I searched for the pressure at which the calculated effective electron mass of Ba2Na2H3F3 (P-4m2) equals 0.99 mₑ within 0.01 mₑ. All runs used mBJ in VASP. Before these calculations, I relaxed the crystal structures with PBEsol. Only a fixed set of settings could be run, namely 0, 3, 6 and 12 GPa.

A first run at 0 GPa resulted in 1.08 mₑ. At the extreme setting used first, the result came out too high. This left settings on one side only, and the following run, at 6 GPa, gave 1.04 mₑ. A linear estimate from the last two results puts the target near 13.5 GPa. I used the closest available setting, 12 GPa, which gave 0.99 mₑ. This falls within the tolerance, and the search was complete.